**Adjustment of share of Si replaced by Ge to reach a specified volume per atom for CaSi2 (R-3m)**

This search addresses the share of Si replaced by Ge at which CaSi2 (R-3m) attains a volume per atom of 22.542 Å³ (tolerance 0.080 Å³), using GPAW at the PBEsol level. Runs could be performed at 0, 37.5, 50, 87.5 and 100 % only.

At 87.5 %, a value of 23.338 Å³ is obtained. Being too high, this value is followed by a second run at 37.5 %, which is needed to determine the direction of change and gives 22.561 Å³. The target of 22.542 Å³ is thus met at 37.5 %, with 22.561 Å³, after two runs.